At which number of layers does the band gap of HfSeS (P3m1) reach 1.57 eV, within 0.01 eV? We answer this with HSE06@PBE calculations in GPAW. The crystal structures had been relaxed with PBE+D3(BJ) before these calculations. Calculations can be done at 1, 2, 3 and 5 layers only, which sets the resolution of the answer.

A first run at 5 layers yields 1.41 eV. Run one was made at the edge of the available settings. Its value was too low, which leaves settings on one side only. Setting 3 layers comes next and gives 1.44 eV. The change was in the right direction but too small. The next run, at 1 layer, yields 1.57 eV. The result is close enough to 1.57 eV, and no further runs are needed.